Which of the crystals that contain potassium has the wanted maximum zone-centre phonon frequency without LO shift

Which of 15 crystals that contain potassium has a maximum zone-centre phonon frequency without LO shift of 407.1 cm⁻¹, within 20.0 cm⁻¹? We calculate the maximum zone-centre phonon frequency without LO shift for one candidate at a time with PBEsol in the unnamed plane-wave code.

We already know the mean nearest-neighbour distances from earlier calculations. They are:

```
candidate	structure	mean nearest-neighbour distance (Å)
KLuMgH6	P3m1	2.010
RbKBi2F8	P2/m	2.381
K5CuSb2	R-3m	3.135
K3TaO8	I-42m	1.832
K2WO4	C2/m	2.034
RbKAl2Cl8	Cmmm	2.508
KHf2BiO6	I-42m	2.177
K2TiF6	P-3m1	2.080
K2NbVO6	Pm	1.973
KScZr2O6	P4/mmm	2.177
K2NbRuO6	Fm-3m	2.105
KLaTi2O6	Amm2	2.076
KScSn2O6	P4/mmm	2.151
KNaTa2O6	P4/mmm	2.141
K2Al2Sb2O7	P-3m1	1.961
```

Earlier results on crystals that contain potassium show mean nearest-neighbour distance and maximum zone-centre phonon frequency without LO shift moving in opposite directions in most cases. So a larger mean nearest-neighbour distance points to a lower maximum zone-centre phonon frequency without LO shift.

1. KScZr2O6 is tried first. Its maximum zone-centre phonon frequency without LO shift is 830.1 cm⁻¹.
2. We need to come down, so we choose RbKAl2Cl8, whose mean nearest-neighbour distance is larger, at 2.508 Å. This gives 400.5 cm⁻¹.

This crystal fits. No further candidate is needed.